For TiNi (P4/nmm), we look for the biaxial strain in the (001) plane at which the density equals 6.47 g/cm³ within a tolerance of 0.01 g/cm³. The answer is found by running optB86b-vdW calculations in VASP 6.6.1 at several settings. The settings available for runs are 0, +1, +2 and +3 %, and each run uses exactly one of them.

The search begins at 0 %, where the result is 6.61 g/cm³. The result up to here was too high. Given that stretching a crystal usually lowers its density, the appropriate next setting was +2 %, and it gave 6.47 g/cm³. As this lies within the tolerance of the target, the search ended at this point.